### Finding the share of V replaced by Ta that gives V3Mn3Sn2 (P-6m2) a wanted volume per atom

We want to find the share of V replaced by Ta at which V3Mn3Sn2 (P-6m2) attains a volume per atom of 14.707 Å³, to within 0.100 Å³. This is done with a series of calculations using PBEsol in VASP. The calculations, however, can only be carried out at 0, 33.3, 66.7 and 100 %, and at no other settings.

A first calculation at 0 % returns 14.081 Å³. An extreme setting was used for the first run, and the value it produced is too low. This leaves settings on one side only, and the natural next step is 66.7 %. That run gives 15.490 Å³. If the last two results are joined by a straight line, the target falls at about 30 %. The closest setting on offer is 33.3 %, which gives 14.639 Å³. Since this is within the tolerance, no further runs are needed, and the search ends after three runs.